The question here is at which biaxial strain in the (100) plane the density of TaNbO5 (P2/m) reaches 6.835 g/cm³, within 0.009 g/cm³. We answer it with calculations using r2SCAN in VASP. Results can be looked up for the settings -1, -0.5, 0, +0.5 and +1 %, but not for any intermediate setting.

At +1 %, the first run gives 6.710 g/cm³. Given that the value is too low and that stretching a crystal usually lowers its density, the appropriate next setting is +0.5 %. It yields 6.753 g/cm³. From a linear estimate based on the last two runs, the target should lie at about −0.45 %. Running at −0.5 %, the closest available setting, gives 6.840 g/cm³. With this result the target of 6.835 g/cm³ is met, and the search ends.